## Worked example: a target transverse speed of sound among crystals that contain lead

Find, among 9 crystals that contain lead, one with a transverse speed of sound of 1.5 km/s within 0.1 km/s. Each candidate is calculated in turn with PET-MAD-S 1.6 in UPET.

Each candidate's mean atomic mass is available from the start:

```
candidate,mean atomic mass (u)
Zn2Pb2SbAsP2 (P1),100.5
Pd2Pb3 (P-3m1),166.9
Si3Ge5Pb2 (I-4m2),86.2
Cd2Pb2Sb3P (C2),129.4
ScVPb2O6 (Amm2),60.6
NbPb2 (P6_222),169.1
GeSn5Pb4 (Imm2),149.5
SnPb6Se7 (R-3m),136.8
Si4PbC5 (R3m),38.0
```

For crystals that contain lead, earlier results show that those with a higher mean atomic mass mostly have a lower transverse speed of sound, so the choice follows mean atomic mass. First, Si4PbC5. Its transverse speed of sound comes out as 4.9 km/s. Since the value is too high, Pd2Pb3 follows, its mean atomic mass being higher at 166.9 u. It yields 1.1 km/s. The last two results, on a straight line, meet the target at a mean atomic mass of about 153.3 u. Nearest among those left: GeSn5Pb4, 149.5 u, giving 1.6 km/s. The search ends here: this crystal is the one sought, after three runs.